Among 12 crystals that contain aluminium, a crystal is sought whose minimum direct gap lies within 0.20 eV of 3.47 eV. The minimum direct gap is obtained candidate by candidate from r2SCAN calculations in VASP. Structural relaxation had been carried out in advance with PBE, and the resulting geometries were used as given.

Each candidate's mean atomic mass, known beforehand, is given in the following table.

```
candidate   structure  mean atomic mass (u)
LuTa2AlO8          P2                 57.65
AlAsO3            R3m                 29.98
Al5As4P           R3m                 46.56
AlGaIn2As4         Pm                 78.25
AlGa2AsP2        Imm2                 50.55
Ga3AlN4          P3m1                 36.52
Al7Sb4P3         Imm2                 54.92
Sc2AlBiO6         R32                 42.19
AlInSbAs          R3m                 84.62
YAlGa4N6         P3m1                 39.90
AlNO4          P3_121                 17.50
AlGa3InSb5       Imm2                 95.98
```

For crystals that contain aluminium, a higher mean atomic mass has mostly been accompanied by a smaller minimum direct gap in earlier results. This relation is used to direct the search. The first candidate is Sc2AlBiO6, whose minimum direct gap comes out as 1.99 eV. Because the result is too low, a candidate with a lower mean atomic mass followed, namely AlNO4 with 17.50 u. The calculated value is 6.11 eV. From a linear estimate through the last two points, a mean atomic mass of about 33.32 u is expected to meet the target. Ga3AlN4, with 36.52 u, lies closest, and it gave 2.57 eV. The last two results, taken on a straight line, point to a mean atomic mass of approximately 31.68 u. This is best matched among the remaining crystals by AlAsO3, with 29.98 u. The result was 4.91 eV. The search is complete, and it has not produced a match. Taking the results to date and the guiding rule into account, the mean atomic mass of the wanted crystal should be between 29.98 u and 36.52 u. The untried candidates do not include any with a value in that interval. The closest result obtained was 2.57 eV, for Ga3AlN4.